Finding the strain along [0001] under uniaxial stress that gives GaIn3TeSe3 (P3m1) a chosen uniaxial stress

The aim of this experiment is to find the strain along [0001] under uniaxial stress at which GaIn3TeSe3 (P3m1) has a uniaxial stress of -0.8 GPa, with a tolerance of 0.1 GPa. The runs use PET-MAD-S 1.6+D3(BJ) in UPET 0.3.1. We can perform runs at -2, -1, +1 and +2 %, but at no other settings.

The first run, at +1 %, gives 0.3 GPa.

So far the result is too high. It is known that more stretching needs more tensile stress. The search therefore continues with -2 %, and the calculation returns -0.8 GPa. With this the target of -0.8 GPa is met within the tolerance, and the search is complete.